Finding the strain along [100] under uniaxial stress that gives CdSnS2 (P4/mmm) a chosen volume per atom

Which strain along [100] under uniaxial stress gives CdSnS2 (P4/mmm) a volume per atom of 22.372 Å³? We accept any result within 0.010 Å³. To find out, we run PBEsol calculations in CP2K. Keep in mind that only a few settings are available. They are 0, +1, +2 and +3 %.

The first run is at 0 %. It gives 22.303 Å³. The current value is too low. Here the physics helps, since stretching a crystal usually gives it more volume. The next setting is therefore +2 %. It gives 22.438 Å³.

Draw a straight line through the last two runs. It reaches the target at about +1.0 %. The nearest available setting is +1 %, which gives 22.372 Å³. This value lies within the tolerance. The search ends after three runs.